## Screening crystals that contain tungsten by density

Question: which of 14 crystals that contain tungsten has a density of 10.29 g/cm³, within 0.40 g/cm³? The density is calculated one candidate at a time with MACE-MPA-0 in MACE.

Already available for all candidates is the mean atomic mass:

| candidate | structure | mean atomic mass (u) |
|---|---|---|
| Ta3Ru5W2 | P2/m | 141.59 |
| WO3 | P4/nmm | 57.96 |
| AlW | Cmmm | 105.41 |
| Ta2W | P-3m1 | 181.91 |
| WPN3 | Amm2 | 51.37 |
| TcW3 | Pm-3n | 162.13 |
| NbWMo6 | Pmmm | 106.56 |
| Co5W | Pmmm | 79.75 |
| Sr2ZnWO6 | Fm-3m | 52.05 |
| Fe3Co2Ni2W | Cmm2 | 73.33 |
| TaCrWC | P3m1 | 107.20 |
| W3Si | P4_2/nbc | 144.90 |
| Cd2RhW | Heusler | 127.89 |
| W6C5 | C2/m | 105.74 |

In earlier results for crystals that contain tungsten, mean atomic mass and density mostly rise together: a higher mean atomic mass goes with a higher density. The next candidate is chosen on that basis. The first candidate is W6C5. Its density comes out as 15.64 g/cm³. Too high. WPN3, whose mean atomic mass is 51.37 u, is lower in mean atomic mass and gives 6.28 g/cm³. A straight line through the last two results puts the target at a mean atomic mass of about 74.66 u. Nearest remaining: Fe3Co2Ni2W (73.33 u), which gives 10.40 g/cm³. The result is close enough to 10.29 g/cm³, and the search ends with this crystal.